Target: a volume per atom of 19.4 Å³ for Si11Ge3 (Imm2), within 0.1 Å³, to be reached by adjusting the pressure. Runs use r2SCAN+rVV10 in VASP. Runs are possible only at 0, 1.5, 3 and 6 GPa.

A first calculation at 0 GPa yields 20.6 Å³. Current result too high, and pressure lowers the volume per atom, so the search moves to 1.5 GPa. Result: 20.2 Å³. The last change moved toward the target without reaching it, so 6 GPa is next and gives 19.4 Å³. Target reached within the tolerance after three runs, so no further runs are needed.